On the biaxial strain in the (0001) plane required for a chosen longitudinal speed of sound in AlGa2N3 (P3m1)

For AlGa2N3 (P3m1), we seek the biaxial strain in the (0001) plane that yields a longitudinal speed of sound of 7.866 km/s to within 0.020 km/s, by means of PBEsol calculations in Quantum ESPRESSO 7.5. The settings considered here are limited to 0, +1, +2 and +3 %.

The search begins at +1 %, where the value is 7.971 km/s.
The value is too high. Since one run alone does not show which way to proceed, a further run is made at +2 %, which yields 7.861 km/s.
This value meets the target within the tolerance, and no further calculations are required.